The task is to find the strain along [0001] under uniaxial stress at which Mg2Zn3Cd3O8 (P3m1) has an effective hole mass of 0.678 mₑ, allowing a deviation of 0.005 mₑ. To do so, we perform calculations with LDA in SIESTA 5.4.2. It should be kept in mind that runs are possible at -2.4, -1.2, 0, +1.2 and +2.4 % and at no other settings.

We begin at -1.2 % and obtain 0.700 mₑ.

The result exceeds the target. With only one point, the right direction is unknown, so a second calculation follows at 0 %. It gives 0.677 mₑ.

With this result the target is met within the tolerance. In total the search required two runs.